For AlGa3As3P (Cm), the thickness of a film with (010) faces is sought at which the ionisation energy equals 5.831 eV within a tolerance of 0.020 eV. The calculations use HSE06@PBE in GPAW. Before these calculations, the structures were relaxed with r2SCAN. At settings other than 4, 6, 7.9 and 9.9 Å, no runs could be done.

A first run is made at 9.9 Å. It gives 5.513 eV. The first run was made at one end of the available range of settings, and its value was too low. Only settings on one side therefore remain, and the next run, at 6 Å, gives 5.606 eV.

The direction was correct, the step too small. Continuing to 4 Å gives 5.843 eV. Since this value satisfies the tolerance, the search terminates after three runs.